Finding the strain along [100] under uniaxial stress that gives NaMgF3 (Pnma) its wanted band gap

Calculations with HSE03 in VASP tell us at which strain along [100] under uniaxial stress the band gap of NaMgF3 (Pnma) equals 8.961 eV within 0.009 eV. PBEsol provides the relaxed crystal structures that these calculations start from. The available runs use 0, +1.5, +3 and +4.5 %, and nothing lies in between.

At +1.5 %, the first calculation yields 8.915 eV. We need a second point, because the value is too low and one run does not show the way. At 0 % we get 8.966 eV. That is close enough to the target of 8.961 eV, and the search ends here. Exactly 8.961 eV would correspond to about +0.15 %, interpolating between the runs.